We want to find the pressure at which Sr2TiBr2N2 (I4/mmm) has a change in volume per atom of -19.91 %, give or take 0.50 %. To get there we run PBE+rVV10L calculations in VASP. The settings we can run are 5, 10, 15 and 20 GPa, and those are the only ones available to us.

First we try 10 GPa. The result is -13.27 %. That is too high, and from one run we can't tell which way to go. So we try 20 GPa as well, which gives -19.58 %. That falls within the tolerance, so we are done.